# The band gap of crystals that contain yttrium and the search for a target value

Which of 11 crystals that contain yttrium has a band gap of 0.45 eV, within 0.04 eV? The band gap is calculated with PBE in SIESTA 5.4.2, one candidate at a time.

The table lists the formation energy of every candidate, as known from earlier calculations.

| candidate | structure | formation energy (eV/atom) |
|---|---|---|
| YScIn2N4 | I4/mmm | −0.9158 |
| YSc2InN4 | R-3m | −1.4827 |
| LaY | R3m | 0.0031 |
| YIn2N3 | P-3m1 | −0.5555 |
| LuYO3 | I4/mcm | −3.2234 |
| Y2ScAlN4 | I4/mmm | −1.5792 |
| Y6ScInN8 | C2/m | −1.6907 |
| YZrFe2Co2 | Imm2 | −0.1987 |
| LaY3Al8 | I-42d | −0.5232 |
| Y3InN4 | C2/m | −1.4480 |
| YAlCo3Si | P6_3/mmc | −0.5284 |

Guide: for crystals that contain yttrium, earlier results show a smaller band gap mostly where the formation energy is higher.

First: YAlCo3Si, giving 0.00 eV. The result is too low. YScIn2N4, with the lower formation energy of −0.9158 eV/atom, follows and gives 0.00 eV. Below the target, so a lower formation energy is needed: Y2ScAlN4, at −1.5792 eV/atom, gives 0.43 eV. So this crystal is the one sought.